Identification of a crystal with a prescribed estimated Vickers hardness among crystals of space group Cm

Calculations with PET-OMAD-S in UPET 0.3.1 are used to find, among 11 crystals of space group Cm, a crystal whose estimated Vickers hardness equals 7.88 GPa to within 0.30 GPa. Only one candidate is calculated at a time. The volume per atom of each candidate, known from earlier calculations, is listed in the following table.

```
candidate      volume per atom (Å³)
Al5AsP4                       20.93
Si3Ge3SnC                     19.31
Al2GaPN2                      13.38
B6Sb5As                       17.06
AlIn5Sb4As2                   31.34
In5As2P3                      26.49
Si4Ge5Sn2C                    21.11
Si5SnC2                       16.16
Si11Sn                        21.03
Al3Ga3SbAs3P2                 22.74
Al5InP6                       21.21
```

The choice of the next candidate was guided by earlier results for crystals of space group Cm, according to which the estimated Vickers hardness mostly falls as the volume per atom rises.

For In5As2P3, the first candidate, the estimated Vickers hardness is calculated to be 4.34 GPa. A crystal with a smaller volume per atom is required because the result lies below the target. Al5AsP4, with a volume per atom of 20.93 Å³, is calculated next and gives 6.22 GPa. A straight line through the last two results places the target at a volume per atom of about 16.02 Å³. Of the remaining candidates, Si5SnC2 (16.16 Å³) comes closest and gives 9.17 GPa. A linear estimate from the two most recent results points to a volume per atom of about 18.25 Å³. The nearest remaining candidate is Si3Ge3SnC, with 19.31 Å³, for which 7.68 GPa is obtained. As this value lies within the tolerance of the target, the search among the crystals was concluded with this candidate.